This section identifies which of 16 crystals that contain nitrogen has a band gap of 7.504 eV, within 0.100 eV. We calculated candidates one by one with HSE06@PBE in GPAW. All structures were first relaxed with PBE. Below, the candidates are listed with their known mean atomic mass.

```
candidate         mean atomic mass (u)
Ga6P5N (C222)                     48.9
ZrSi4GeN8 (Pm)                    27.7
LuYGaN3 (Imm2)                    62.6
YAl3N4 (Pm)                       28.2
TaNO (C2/m)                       70.3
Sn3N4 (Fd-3m)                     58.9
Hf5SnN8 (F-43m)                   80.2
Li16Ta2N8O (R-3)                  22.3
GaInN2 (I-42d)                    53.1
AlNO4 (P3_221)                    17.5
YGaIn2N4 (Cm)                     55.5
Li4HN (I4_1/a)                     7.1
ZrHf2N4 (Pm)                      72.0
YAl2InN4 (Pmm2)                   39.2
Y3Si6N11 (P4bm)                   29.5
TaNb3N4O4 (Cm)                    48.3
```

For crystals that contain nitrogen, earlier results show that the band gap is mostly smaller where the mean atomic mass is higher. The search made use of this.

We began with YAl3N4, which gives 3.408 eV. The value is too low. The next candidate, AlNO4, has a lower mean atomic mass of 17.5 u and gives 7.472 eV. It is therefore the crystal we were looking for. The search took two runs.